Target: a minimum direct gap of 1.90 eV, within 0.10 eV. Candidates: 17 crystals of four elements. I calculate them one by one with PBEsol, in VASP.

The mean nearest-neighbour distance of every candidate is already known from earlier calculations. I list them here.

```
candidate   structure  mean nearest-neighbour distance (Å)
Ca2Zn2SeS3       P3m1                               2.4260
Y2AsPO8         I-4m2                               1.7394
ScHf2AgO6       I-42m                               2.1291
Mg5PbSe4S2         Cm                               2.5335
MgScSe2I         P2/m                               2.6593
Ba2Ga2HgO6       R-3m                               1.9982
HfTlCu3Se4      P-43m                               2.5390
Si2GePbO8          C2                               1.6806
ScPbSe2I        I-4m2                               2.7659
Sc2ZrPbO6      P4/mmm                               2.1300
Cd5PbTeSe5         Cm                               2.6668
La2ZrPbO6       I-42m                               2.2620
CsP2H5O8          P-1                               1.3301
Ge2SeSO6           Pm                               1.7135
HfIn2SiO7          Cm                               1.8325
Li2ScRhO4       P-3m1                               1.8459
ScTaSi2O8       I-4m2                               1.7040
```

I rely on a trend seen in earlier results for crystals of four elements: a larger mean nearest-neighbour distance usually means a smaller minimum direct gap. The first calculation, for Y2AsPO8, gives 4.22 eV. That is above the target. Next is Mg5PbSe4S2, with a larger mean nearest-neighbour distance of 2.5335 Å. Result: 1.95 eV. This crystal meets the target. Done after two runs.